We want the lattice parameter a of SiGe (zinc blende) at 5.6124 Å, within 0.0005 Å, and need the share of Ge replaced by As that gets us there. Method: CHGNet 0.3.0, program: the chgnet package. The available settings are limited to 0, 3.7, 6.25 and 12.5 %, and the answer must be sought among these.

At 12.5 % the first run comes out at 5.6049 Å.

First run was at the edge of the available settings, and the value fell short. That leaves only settings on one side to try. Running 3.7 % next: 5.6122 Å. That matches 5.6124 Å within the tolerance. Search finished.